The problem is to find which of 14 crystals that contain carbon has a density of 9.497 g/cm³, within 0.300 g/cm³. The density is calculated with PBEsol in VASP, for one candidate at a time.

We have at our disposal the mean atomic mass of each candidate, listed in the table below.

```
candidate           mean atomic mass (u)
ZrW2C3 (Immm)                      82.49
Ti5TaC6 (C2/m)                     41.03
NbWAsC (Pmma)                      90.92
Ti3Nb3Al2C4 (P3m1)                 43.69
RbBC7 (Amm2)                       20.04
In2W2BC (Amm2)                    103.36
Si3SnC4 (P3m1)                     31.38
ZnCdC2O6 (R-3)                     29.78
TaMo2CN2 (Cm)                      68.81
Mo6BC3 (Amm2)                      62.25
NbVCN (Pm)                         42.47
WMoSi2C4 (P3m1)                    48.00
Si4Ge2SnC3 (P3m1)                  41.23
Ti3C2N (I4/mmm)                    30.27
```

The choice is guided by a tendency seen in earlier results for crystals that contain carbon: a higher mean atomic mass mostly goes with a higher density.

The first calculation, for ZrW2C3, yields a density of 12.550 g/cm³.

The value lies above the target, which points to a crystal with a lower mean atomic mass. For Mo6BC3, with 62.25 u, the result is 9.465 g/cm³.

The value is within the tolerance of the target, and this crystal is the one sought.